The search covers 8 crystals of space group Ia-3 and seeks a formation energy of -1.6864 eV/atom, within 0.1000 eV/atom. The formation energy of each candidate is calculated separately with PBEsol in the unnamed plane-wave code. For each candidate, the mean nearest-neighbour distance is known from earlier calculations and is given below.

```
candidate  mean nearest-neighbour distance (Å)
In2O3                                   2.1427
Cd3P2                                   2.5412
Zn3P2                                   2.3520
Be3P2                                   2.1699
Mg3P2                                   2.5307
Hg3P2                                   2.5114
Gd2O3                                   2.2798
Y2O3                                    2.2411
```

The choice of candidates is guided by earlier results for crystals of space group Ia-3, in which a larger mean nearest-neighbour distance mostly coincides with a higher formation energy. Starting with Cd3P2, the formation energy is found to be -0.0231 eV/atom. Too high a value calls for a smaller mean nearest-neighbour distance, so Zn3P2 (2.3520 Å) follows. It gives -0.1450 eV/atom. To bring the value down, the next candidate is In2O3, with a smaller mean nearest-neighbour distance of 2.1427 Å. Its result is -1.6491 eV/atom. This is the crystal that was looked for, and the search ends.